## Which of the films that contain manganese meets a net spin moment per atom target

Question: which of 12 films that contain manganese has a net spin moment per atom of 1.06 μB, within 0.07 μB? The net spin moment per atom is calculated for one candidate at a time with PBEsol in VASP 6.6.1.

Earlier calculations give the following density of states near the Fermi level for the candidates.

\begin{tabular}{lrrr}
\hline
candidate & crystal structure & film & DOS within 0.2 eV of the Fermi level (states/eV per atom) \\
\hline
MnTe2(001) & Pa-3 & 12.6 Å & 0.89 \\
MnSn2(101) & I4/mcm & 8.2 Å & 0.63 \\
Sr3MnN3(0001) & P6\_3/m & 5.2 Å & 0.57 \\
Mn3Ge(0001) & P6\_3/mmc & 8.2 Å & 1.49 \\
SrMn2P2(11-20) & P-3m1 & 5.7 Å & 0.66 \\
MnFe2Pt3(110) & – & 11 Å, Mn at the surface & 0.82 \\
MnFe2Co3Ni(100) & – & 10 Å, Mn at the surface & 1.19 \\
MnPt3(111) & – & 9 Å, Mn at the surface & 0.99 \\
MnFe3Ni(100) & – & 12 Å, Mn at the surface & 1.47 \\
La2MnGa6(111) & Fm-3m & 5.1 Å & 0.68 \\
TaMnGe4(100) & C2/m & 16.5 Å & 0.47 \\
Ti3Mn3Rh3SiGe2(110) & – & 13 Å, Si at the surface & 0.50 \\
\hline
\end{tabular}

Earlier results for films that contain manganese show that a higher density of states near the Fermi level mostly goes with a larger net spin moment per atom. This guides the choice of the next candidate. Starting with Ti3Mn3Rh3SiGe2(110), the net spin moment per atom comes out as 0.20 μB. Since the value is below the target, MnTe2(001) follows, with its higher density of states near the Fermi level of 0.89 states/eV per atom. It gives 0.69 μB. Linear estimate from the last two results: density of states near the Fermi level about 1.18 states/eV per atom. Closest remaining candidate MnFe2Co3Ni(100) (1.19 states/eV per atom) gives 2.05 μB. A straight line through the last two results puts the target at a density of states near the Fermi level of about 0.97 states/eV per atom. Nearest among those left: MnPt3(111) (0.99 states/eV per atom), giving 1.09 μB. This crystal meets the target within tolerance, found after four runs. End of search.